I looked for one of 11 crystals of space group Cmm2 with a formation energy of -3.09 eV/atom within 0.10 eV/atom, calculating the candidates one by one with PBEsol in VASP. The mean atomic mass of each candidate, which was already available, is shown in the table that follows.

| candidate | mean atomic mass (u) |
|---|---|
| Ta5W3 | 182 |
| KEuAg5Pd5 | 105 |
| TiVW2S8 | 60 |
| TiVW2O8 | 50 |
| TiVW2Se8 | 92 |
| W3Mo5 | 129 |
| NaYAg5Ir5 | 134 |
| TaNbW2Si8 | 72 |
| MgCdB4H16 | 9 |
| ZrTi2TaO8 | 41 |
| AlGa3As2N2 | 52 |

Within crystals of space group Cmm2, earlier results point to a higher formation energy for those with a higher mean atomic mass in most cases, so I used that as a guide.

I started with TiVW2Se8, which came out at -0.46 eV/atom. Being above the target, this pointed towards a lower mean atomic mass, so I took ZrTi2TaO8 next, with a mean atomic mass of 41 u, and got -3.14 eV/atom. This crystal fits the target, so no further candidates needed checking.